For SnS2 (CdI2 type), I look for the share of Sn replaced by Pt at which the density comes to 5.89 g/cm³, within 0.20 g/cm³, using r2SCAN+D3(BJ) in VASP. Keep in mind that the setup allows 0, 25, 50, 75 and 100 % and nothing else.

Starting at 100 %, I get a value of 7.76 g/cm³. The first run was made at an extreme of the available settings, and the value obtained was too high. Only the settings on one side therefore remain, and 50 % is taken next. It gives 5.89 g/cm³. That result is close enough to 5.89 g/cm³, and the search ends after two runs.